Finding the biaxial strain in the (0001) plane that gives InAlN2 (P3m1) the volume per atom we want

We want the biaxial strain in the (0001) plane at which the volume per atom of InAlN2 (P3m1) reaches 13.27 Å³, within 0.04 Å³, and we find it with PBE calculations in VASP. Here the calculations cover -2, -1, 0, +1 and +2 % and no other settings.

Running first at +1 %, we get 13.45 Å³. Right now we are too high. Here the physics helps: stretching a crystal usually gives it more volume. That points us to -1 %, which gives 13.06 Å³. If we draw a straight line through the last two points, it reaches the target near +0.1 %. We run the closest available setting, 0 %, and get 13.26 Å³. We are within the tolerance now, so we can stop. In total it takes three runs.